**Picking out one of the crystals that contain gallium by its Debye temperature**

Here 10 crystals that contain gallium are screened for a Debye temperature of 202.01 K, with a tolerance of 7.00 K, by calculating one candidate after the other with PET-OMAD-S in UPET.

From earlier calculations, the volume per atom of each candidate is already known:

| candidate | volume per atom (Å³) |
|---|---|
| GaInP2 (R3m) | 22.75 |
| Ga3In4BSb8 (P3m1) | 29.88 |
| Ga3SbAsP (P3m1) | 23.61 |
| Al2Ga4As3P3 (P3m1) | 21.46 |
| Al2Ga4AsP2N3 (C2) | 15.26 |
| Ga3InSb4 (Pmm2) | 29.96 |
| V2GaBiO8 (P-1) | 11.40 |
| Sc3Ta3AlGaN2 (Amm2) | 15.23 |
| AlGa4In3As8 (Pm) | 24.72 |
| Ga3InB2Sb6 (P3m1) | 25.52 |

The choice of candidates is guided by earlier results for crystals that contain gallium, in which a larger volume per atom has mostly gone together with a lower Debye temperature.

First up is Ga3SbAsP, with a result of 298.22 K.

As the result lies above the target, the search continues with Ga3In4BSb8, where the volume per atom is larger at 29.88 Å³, and obtains 206.52 K.

This crystal fits the requirement, so no further candidates need to be checked.